I want to find the strain along [010] under uniaxial stress at which CoCuSiGe (Pmc2_1) has a density of 7.18 g/cm³, within 0.01 g/cm³. For this, I run AM05 calculations in SIESTA. My calculations are restricted to the settings -2.4, -1.2, 0, +1.2 and +2.4 %, so I cannot evaluate any value in between.

I begin with a run at -2.4 % and obtain 7.29 g/cm³. The last run left the value too high. Given that stretching a crystal usually lowers its density, the next setting should be -1.2 %. With it I get 7.26 g/cm³.

I estimate the target at about +2.0 % with a straight line through the previous two runs. Running at +2.4 %, the nearest setting, I obtain 7.18 g/cm³. That meets the target of 7.18 g/cm³ within the tolerance, and the search ends after three runs.